The aim here is to find the biaxial strain in the (0001) plane at which BaSr2Ti3O9 (P-3m1) has a density of 5.450 g/cm³, within 0.010 g/cm³. The density was calculated with MACE-MPA-0 in MACE. Only the settings -2, -1, 0, +1 and +2 % are accessible in these calculations.

The first run, at 0 %, gives 5.294 g/cm³.

At this point the value is too low. It is known that stretching a crystal usually lowers its density. Following this, we chose -1 %, which gives 5.368 g/cm³.

A straight line through the last two runs reaches the target at about -2.1 %. The nearest available setting is -2 %, which gives 5.444 g/cm³.

This is within the tolerance, so the search is complete.